Task: find the biaxial strain in the (010) plane that brings the maximum zone-centre phonon frequency without LO shift of Si2GeO6 (C2) to 1086.22 cm⁻¹ (tolerance 0.50 cm⁻¹). Method: PBE, program: the unnamed code. The calculations are restricted to the settings -1.6, -0.8, 0, +0.8 and +1.6 %.

The search begins at 0 %, where the value is 1084.07 cm⁻¹.

The value is too low, and the direction is not yet known. A second run at +1.6 % gives 1089.50 cm⁻¹.

A straight line through the last two runs reaches the target at about +0.63 %. The nearest available setting is +0.8 %, which gives 1086.51 cm⁻¹.

The deviation from the target 1086.22 cm⁻¹ is within the tolerance. The search ends here.

The runs described above are listed below in the order in which they were made.

```
strain (%),"max. phonon at Γ, no LO shift (cm⁻¹)"
0,1084.07
1.6,1089.50
0.8,1086.51
```